Screening of crystals of two elements for a chosen value of the maximum zone-centre phonon frequency without LO shift

This search targets a maximum zone-centre phonon frequency without LO shift of 280.74 cm⁻¹ (within 20.00 cm⁻¹) among 8 crystals of two elements. I calculate candidates one by one with r2SCAN in the unnamed code.

I start from the volume per atom values of the candidates, known from earlier calculations and collected in the following table.

| candidate | structure | volume per atom (Å³) |
|---|---|---|
| HgO | P3_221 | 16.78 |
| HfMo2 | cubic Laves | 17.90 |
| GaAs | rock salt | 18.90 |
| PbS | rock salt | 26.65 |
| GaBi | rock salt | 26.10 |
| Ca2C | antifluorite | 20.41 |
| In2O3 | R-3c | 12.75 |
| CoCu | CsCl type | 11.16 |

Earlier results for crystals of two elements show that those with a larger volume per atom mostly have a lower maximum zone-centre phonon frequency without LO shift. I use this trend to guide the choice of the next candidate.

1. For the first candidate, PbS, the calculation gives 41.49 cm⁻¹.
2. Too low. A crystal with a smaller volume per atom comes next, namely Ca2C at 20.41 Å³, which gives 268.58 cm⁻¹.

The value agrees with 280.74 cm⁻¹ within the tolerance, so this crystal is the answer to the search.